r2SCAN calculations in the unnamed plane-wave code locate the biaxial strain in the (001) plane that gives Pd (fcc) a mean nearest-neighbour distance of 2.744 Å, within 0.001 Å. We can run calculations only at 0, +0.75, +1.5 and +2.25 %.

The first run, at 0 %, gives 2.762 Å.

The search opens at the extreme end of the range, and the result there is too high. That leaves settings on one side only. We run +1.5 % next and obtain 2.750 Å.

The linear estimate from the last two runs puts the target near +2.25 %. We run the closest setting, +2.25 %, and get 2.744 Å.

This is close enough to 2.744 Å to meet the tolerance, so no further runs follow.